## Adjusting the biaxial strain in the (001) plane to reach a required band gap of Sr2HfTiO6 (P4/mmm)

For Sr2HfTiO6 (P4/mmm), the biaxial strain in the (001) plane is sought at which the band gap comes to 2.440 eV (within 0.010 eV). Calculations with PBEsol in VASP were used for this. Calculations can be carried out at -1.5, 0, +1.5 and +3 % only.

A first calculation was made at 0 %, giving 2.418 eV. Because the value lies below the target and the direction is unknown after one run, a run at +1.5 % followed. It gives 2.323 eV. As the last step moved away from the target, a run at -1.5 % on the opposite side was made. It yields 2.445 eV. The result is close enough to the target of 2.440 eV, and three runs were needed in total.

Each of the runs discussed above is collected in the table that follows, ordered as they were run.

```
strain (%)  band gap (eV)
0                   2.418
1.5                 2.323
-1.5                2.445
```